Among films that contain cobalt, a crystal with the wanted maximum atomic spin moment

Which of these 12 films that contain cobalt has a maximum atomic spin moment of 1.329 μB, to within 0.070 μB? We work through them one at a time with LDA in GPAW. Before starting, it helps to have the density of states near the Fermi level of each candidate at hand. These values come from earlier calculations:

```
candidate,crystal structure,film,DOS within 0.2 eV of the Fermi level (states/eV per atom)
Co3Cu2(001),Immm,12.1 Å,1.22
CoRu3(10-10),–,"9 Å, Co at the surface",1.29
FeCoRuSi(110),F-43m,4.0 Å,0.86
CoPd(10-10),P-3m1,6.8 Å,1.20
Co4Cu(001),Immm,12.2 Å,1.07
MnCo2Si(110),Heusler,5.8 Å,0.83
CoNi2CuPt2(001),–,"12 Å, Co at the surface",1.35
CoIrRu(11-20),P3m1,6.6 Å,1.41
MnCoSi(010),Pnma,5.3 Å,0.83
FeCo2Pt(010),C2/m,5.2 Å,1.17
In2CoNi(110),P4/mmm,4.3 Å,1.26
CoRh(100),Pmmn,5.2 Å,1.59
```

Earlier results tell us that for films that contain cobalt, the maximum atomic spin moment is mostly smaller when the density of states near the Fermi level is higher. That guides the choice here.

1. First up is CoNi2CuPt2(001), with a result of 1.688 μB.
2. The result is above the target. We move to a higher density of states near the Fermi level and pick CoIrRu(11-20) (1.41 states/eV per atom), which gives 1.327 μB.

The result lies within the tolerance, so this crystal is the one we wanted.